The question addressed here is at which biaxial strain in the (001) plane the mean nearest-neighbour distance of Hf3CN2 (C2/m) reaches 2.2367 Å, within 0.0030 Å, and it is answered by AM05 calculations in SIESTA. Calculations are available only at -3, -2, -1 and 0 %, so the answer can be given only in terms of these settings.

The search begins at 0 %, where the calculation yields 2.2543 Å. The present value is too high. Given that stretching a crystal usually moves its atoms apart, the appropriate step is towards -1 %, and the run at that setting returned 2.2376 Å. The result is thus within the tolerance, which concludes the search after two runs.